Search across 9 crystals of space group P3m1 that contain iodine. Target formation energy: -0.131 eV/atom ± 0.030 eV/atom. Each candidate is run with rVV10 in the unnamed code. The table lists the known mean atomic mass of each candidate.

| candidate | mean atomic mass (u) |
|---|---|
| Mn2PI | 66.94 |
| Pb3I5Br | 148.44 |
| Ga2AsI | 85.32 |
| Ga2SbI | 97.03 |
| Ga2BiI | 118.83 |
| AsTeI | 109.81 |
| Ga2PI | 74.33 |
| PTeI | 95.16 |
| Sn3I5Br | 118.95 |

Guide for the selection: in earlier results for crystals of space group P3m1 that contain iodine, mean atomic masses and formation energies mostly move in opposite directions. Starting point Ga2SbI, result -0.202 eV/atom. The result is below target, so PTeI, with a lower mean atomic mass of 95.16 u, is next. It gives -0.126 eV/atom. Match found after two runs: this is the crystal that was sought.